# Tuning the mean nearest-neighbour distance of ScVSbP (P6_3mc) by shear strain between [0001] and [11-20]

This search concerned the shear strain between [0001] and [11-20] needed for ScVSbP (P6_3mc) to reach a mean nearest-neighbour distance of 2.5108 Å, within 0.0020 Å. The mean nearest-neighbour distance was calculated with PBE, using VASP 6.6.1. The calculations were restricted to the settings 0, +1.12, +2.25 and +3.38 %, and no other values were accessible.

A first run was made at 0 % and gave 2.5221 Å. At the outermost setting the value was too high. This left the settings on one side only, and of these +1.12 % was taken next. It gave 2.5138 Å. The last step had gone the right way but not far enough, so the next run was made further on, at +2.25 %. It gave 2.5053 Å. Although the target of 2.5108 Å fell between the results for the neighbouring settings +1.12 % and +2.25 %, both missed it by more than the tolerance. The best of them was +1.12 %, which gave 2.5138 Å. A linear estimate put the target at about +1.5 %.